The mean nearest-neighbour distance of MgZnPI (single layer) is to be brought to 2.4865 Å, within 0.0004 Å, by choosing the strain along the line at right angles to a shortest lattice vector under uniaxial stress. MACE-MPA-0+D3(BJ) calculations in MACE are used. Runs can be made at 0, +1, +2 and +3 % only.

A first calculation at 0 % yields 2.4818 Å. So far the value was too low. The search moved to +1 % because stretching a crystal usually moves its atoms apart. This run gave 2.4847 Å. A linear estimate from the last two runs puts the target near +1.6 %. The closest setting is +2 %, which gives 2.4866 Å. This is close enough to the target. The search took three runs in all.